The task is to tune the share of Ca replaced by Ba for CaClF (P4/nmm) until its lattice parameter c is 6.88 Å, give or take 0.02 Å. Each run is a WC calculation in SIESTA. The available settings are 0, 25, 75 and 100 %. No other values can be run.

The search begins at 100 %, where the value is 7.17 Å. The first run used the setting at one end of the range, and its value came out too high. Only settings on one side remain, so 75 % is next. It gives 7.09 Å. From the last two runs, a linear estimate gives about 9 %. The closest setting we can use is 0 %. This gives 6.74 Å. Draw a straight line through the last two points. It hits the target near 30 %. The next run is at 25 % and gives 6.87 Å. The result lies within the tolerance, so the search is over.

The table lists all runs described above, in the order they were made.

| share replaced (%) | c (Å) |
|---|---|
| 100 | 7.17 |
| 75 | 7.09 |
| 0 | 6.74 |
| 25 | 6.87 |